# Finding the pressure at which In2PTe (Imma) has the volume per atom we want

Take In2PTe (Imma). We change its pressure until the volume per atom is 22.690 Å³, within 0.200 Å³. The calculations are LDA, done in CP2K. Nothing between the listed points is computed. The available settings are 0, 2, 4, 6 and 8 GPa.

At 0 GPa, the first run gives 25.510 Å³. Right now we are too high. From physics, pressure lowers the volume per atom. So the next run should use 2 GPa. That run gives 24.265 Å³. Use the last two points for a linear estimate. That gives about 4.5 GPa. The available setting nearest to it is 4 GPa, with 23.361 Å³. Draw a straight line through the last two runs. It hits the target at about 5.5 GPa. The nearest setting we can use is 6 GPa, and it gives 22.640 Å³. This is close enough to 22.690 Å³. We are done, after four runs.

This table puts every run from the text in one place. It keeps the order in which they ran.

| pressure (GPa) | volume per atom (Å³) |
|---|---|
| 0 | 25.510 |
| 2 | 24.265 |
| 4 | 23.361 |
| 6 | 22.640 |